# Screening crystals that contain selenium for a target effective hole mass

For 11 crystals that contain selenium, the aim is to find one with an effective hole mass of 0.17 mₑ (tolerance 0.02 mₑ). The effective hole mass was obtained one candidate at a time, using HSE06 in VASP 6.6.1. From earlier calculations, band gap is available for every candidate and is given in the table below.

\begin{tabular}{lr}
\hline
candidate & band gap (eV) \\
\hline
AlGa3Ag4Se8 (C2) & 1.62 \\
AlCdCuHgSe4 (I-4) & 1.21 \\
Sr2Cu2SeSF2 (P4mm) & 2.60 \\
ZnIn2Se2S2 (Cmm2) & 1.99 \\
Mg3CdSe4 (P-43m) & 2.99 \\
Mg2AlCuSe4 (I-42m) & 2.75 \\
AlGa2Cd3As3Se3 (Cm) & 1.36 \\
ZnHgSeS (P3m1) & 1.23 \\
GeSe2 (P4\_12\_12) & 2.05 \\
LiGaSeS (I2\_12\_12\_1) & 3.69 \\
In2AgAsSe2 (I-4m2) & 0.57 \\
\hline
\end{tabular}

The choice was guided by a trend seen in earlier results for crystals that contain selenium: a larger band gap mostly comes with a larger effective hole mass. ZnIn2Se2S2 was calculated first and gives 0.41 mₑ. This is too high, so a crystal with a smaller band gap is taken next: AlCdCuHgSe4, with a band gap of 1.21 eV. It gives 0.32 mₑ. The value is too high. A candidate with a smaller band gap, In2AgAsSe2 at 0.57 eV, was calculated next and yields 0.16 mₑ. With the target of 0.17 mₑ matched within tolerance, the search ends at this crystal after three runs.